Finding the biaxial strain in the (0001) plane that gives MgBr2 (CdI2 type) a chosen minimum direct gap

The minimum direct gap of MgBr2 (CdI2 type) should come to 5.70 eV, within 0.01 eV. The question is which biaxial strain in the (0001) plane achieves this. Runs with HSE06@PBE in GPAW 26.7.0 are used to find out. The geometries were not relaxed in these runs. They had been relaxed with PBE+D3(BJ) before. Only -1, -0.5, 0, +0.5 and +1 % can be used. Other settings are not available for runs.

The opening run uses 0 %. It yields 5.55 eV. The result lies below the target. A second setting is needed to see the trend. At −0.5 %, the value is 5.63 eV.

The last two runs define a straight line. It meets the target near −0.94 %. The run is made at −1 %, the nearest setting, and gives 5.70 eV. The result meets the target of 5.70 eV within the tolerance. The search stops after three runs.